**Data for ZrHf3Se8 (single layer): band gap against biaxial strain in its plane**

For ZrHf3Se8 (single layer), the biaxial strain in its plane is to be found at which the band gap equals 0.498 eV to within 0.010 eV. The question is answered by calculations with WC, using FLEUR MaX-R8.1. The structures used here were obtained beforehand by relaxation with PBE. No settings other than 0, +0.75, +1.5 and +2.25 % were considered in the calculations.

The first run, at +0.75 %, gives 0.587 eV.

The value is too high. Since one run does not show which way to go, a second run is made at +1.5 %. It gives 0.670 eV.

By a linear estimate from the last two runs, the target lies at about −0.05 %. The run is made at the nearest available setting, 0 %, and gives 0.500 eV.

The deviation from the target is within the tolerance. The search was therefore closed.